## A crystal with a given ionisation energy among films that contain gallium

We search 11 films that contain gallium for an ionisation energy of 6.42 eV, within 0.09 eV. Each candidate is calculated in turn with r2SCAN+D3(BJ)-ATM in the unnamed code.

The band gap of each candidate is known from earlier calculations:

| candidate | crystal structure | film | band gap (eV) |
|---|---|---|---|
| AlGa3As2P2(010) | Cm | 9.8 Å | 1.16 |
| SrAlGaSe4(100) | P4/nbm | 7.7 Å | 2.90 |
| Ga2O3(010) | Pbcn | 10.0 Å | 1.62 |
| GaCuO2(10-10) | P6_3/mmc | 7.9 Å | 0.93 |
| Al2GaInN4(100) | I-4 | 4.6 Å | 1.15 |
| AlGaCu2O4(11-20) | P-3m1 | 5.9 Å | 1.32 |
| NbGaO4(001) | P2/c | 7.4 Å | 3.09 |
| GaInF6(11-20) | R-3 | 7.8 Å | 4.31 |
| AlGaIn4As6(010) | Cm | 18.9 Å | 0.94 |
| Ga2SbAs(11-20) | P3m1 | 4.2 Å | 1.75 |
| GaIn4P5(11-20) | R3m | 8.2 Å | 1.63 |

For films that contain gallium, a larger band gap mostly goes with a higher ionisation energy. The choice of candidate follows this.

1. The first candidate is GaIn4P5(11-20). Its ionisation energy comes out at 5.48 eV.
2. This is too low. A crystal with a larger band gap is next: Ga2SbAs(11-20), with 1.75 eV. It gives 5.50 eV.
3. The value is below the target, so we pick a larger band gap. SrAlGaSe4(100) has 2.90 eV and gives 6.40 eV.

This crystal matches the target. No further candidates are needed.